# Crystals of space group Cm that contain phosphorus selected by their formation energy

Using PBEsol in VASP 6.6.1, we calculate the formation energy of 13 crystals of space group Cm that contain phosphorus one at a time until one reaches -0.2443 eV/atom, within 0.0300 eV/atom.

For each candidate, the table below lists the volume per atom obtained in earlier calculations.

| candidate | volume per atom (Å³) |
|---|---|
| AlIn2Sb2P | 29.4 |
| Al3GaBi2SbP | 27.8 |
| Mo2As3P | 16.0 |
| AlGa2InPN3 | 14.1 |
| Al2B3P4N | 15.3 |
| CuAgSi4P6 | 18.4 |
| YAl3P2N2 | 16.2 |
| Al4GaInP6 | 21.1 |
| AlGa2Sb3As4P2 | 23.5 |
| KPH2SeO3 | 14.7 |
| Ga4SbAs2P | 23.4 |
| Ga5AsP4 | 20.6 |
| AlGa2In2P5 | 22.1 |

For crystals of space group Cm that contain phosphorus, earlier results indicate that the formation energy is mostly higher where the volume per atom is larger. This relation helps in choosing which candidate to try. The first candidate is AlGa2Sb3As4P2, and its formation energy comes out as -0.0799 eV/atom. This is too high, so a crystal with a smaller volume per atom is chosen next: Al4GaInP6, with a volume per atom of 21.1 Å³. It gives -0.4779 eV/atom. The last two results, joined by a straight line, point to a volume per atom of about 22.5 Å³. We take AlGa2In2P5, whose volume per atom of 22.1 Å³ is closest, and obtain -0.3439 eV/atom. Fitting a straight line to the last two results places the target at a volume per atom of about 22.8 Å³. Among those left, Ga4SbAs2P with 23.4 Å³ comes closest, and the calculation returns -0.2514 eV/atom. The search thus ends with this crystal, which matches the target of -0.2443 eV/atom within the tolerance. In total it took four runs.